Which of 10 crystals that contain titanium has a volume per atom of 14.89 Å³, within 0.20 Å³? To answer this, the volume per atom of one candidate after another is calculated with MACE-MPA-0 in MACE.

The following table lists the candidates together with their known mean atomic mass.

```
candidate           mean atomic mass (u)
MgTiO3 (R-3c)                       24.0
ZrHfTi2N4 (I4/mmm)                  52.7
TiAlN (P31m)                        29.6
TiNiSi2 (P4/mmm)                    40.7
TiZnN2 (I-42d)                      35.3
TiCu2AgW (I4mm)                     93.3
Ti2CuRh (P4/mmm)                    65.5
TiSnSe (P3m1)                       81.8
TiTaO4 (P4/mmm)                     48.8
HfTi2NbO8 (P422)                    41.3
```

Earlier results for crystals that contain titanium show that those with a higher mean atomic mass mostly have a larger volume per atom. This trend guides the choice of the next candidate. The first calculation, for TiAlN, yields a volume per atom of 11.52 Å³. To raise the value toward the target, we move to a higher mean atomic mass with ZrHfTi2N4, whose mean atomic mass is 52.7 u. Its result is 10.95 Å³. Against the rule of thumb, ZrHfTi2N4 gave a value further from the target. The mean atomic mass alone does not decide the outcome, and the search goes on. Since the last result is too low, TiSnSe is chosen next for its higher mean atomic mass of 81.8 u. The calculation gives 21.61 Å³. Joining the last two results with a straight line points to a mean atomic mass of about 63.5 u. Among those still untried, Ti2CuRh (65.5 u) is nearest, and its result is 14.70 Å³. That value is close enough to the target of 14.89 Å³, so this crystal is the one sought.